The task is to find, among 8 films with (11-20) faces, one with an ionisation energy of 5.29 eV, give or take 0.10 eV. Each candidate is calculated in turn with r2SCAN in GPAW.

For each candidate, the band gap comes from earlier calculations. They are listed below.

| candidate | crystal structure | film | band gap (eV) |
|---|---|---|---|
| YAlO3(11-20) | R-3c | 10.5 Å | 4.760 |
| LiCuS(11-20) | P6_3/mmc | 9.7 Å | 2.534 |
| SrAlSnH(11-20) | P3m1 | 6.7 Å | 0.244 |
| BaSrO2(11-20) | P-6m2 | 9.1 Å | 1.272 |
| PdAs2O6(11-20) | P-31m | 7.3 Å | 0.382 |
| SiGe3(11-20) | R3m | 9.9 Å, H-capped | 1.240 |
| Zn2BeSeS2(11-20) | P3m1 | 3.7 Å | 3.761 |
| Si5Sn(11-20) | P3m1 | 4.0 Å, H-capped | 2.313 |

In earlier results for films with (11-20) faces, those with a larger band gap mostly had a higher ionisation energy. This rule shapes which candidate comes next. The first candidate is SrAlSnH(11-20). Its ionisation energy comes out at 4.05 eV. The result falls short. We turn to a crystal with a larger band gap: SiGe3(11-20), at 1.240 eV. Its result is 4.56 eV. A straight line through the last two results puts the target at a band gap of about 2.666 eV. Of the candidates left, LiCuS(11-20) comes nearest, at 2.534 eV. It gives 5.65 eV. The last two results define a straight line. It reaches the target at a band gap of roughly 2.107 eV. Si5Sn(11-20), at 2.313 eV, is the nearest candidate left, and it gives 5.22 eV. This crystal matches 5.29 eV closely enough. The search is over.